Tuning the density of LaTiNO2 (I2_12_12_1) by biaxial strain in the (001) plane

Which biaxial strain in the (001) plane gives LaTiNO2 (I2_12_12_1) a density of 6.09 g/cm³, within 0.02 g/cm³? This is determined with r2SCAN in VASP 6.6.1. The settings open to calculation are 0, +1, +2 and +3 %, and no others.

The first run, at +3 %, gives 6.03 g/cm³. The value so far is too low. Since stretching a crystal usually lowers its density, the next run uses +1 %, which gives 6.20 g/cm³.

By a straight line through the last two runs, the target lies near +2.3 %. At +2 %, the nearest available setting, the result is 6.12 g/cm³. No setting meets the tolerance. The target of 6.09 g/cm³ lies between the results for the neighbouring settings +2 % and +3 %, but neither is close enough. The closer is +2 %, with 6.12 g/cm³. A straight line between the two reaches the target at about +2.3 %.

All runs described above are listed below in the order in which they were made.

\begin{tabular}{lr}
\hline
strain (\%) & density (g/cm³) \\
\hline
3 & 6.03 \\
1 & 6.20 \\
2 & 6.12 \\
\hline
\end{tabular}